## Finding the biaxial strain in the (001) plane at which Al4Co2NiIr (Pmmm) reaches a target maximum atomic spin moment

Using VASP with r2SCAN, we search for the biaxial strain in the (001) plane that gives Al4Co2NiIr (Pmmm) a maximum atomic spin moment of 0.755 μB, accepting any result within 0.007 μB of this value. The setup permits computations at -2.25, -1.5, -0.75 and 0 %, and no further settings are included in the series.

At 0 %, the starting point of the search, the result is 0.830 μB.

With the first run placed at the outermost setting and its result above the target, every remaining candidate lies on one side. The next step is -1.5 %, and it gives 0.755 μB. The result therefore agrees with the target of 0.755 μB within the tolerance, and no further runs are needed.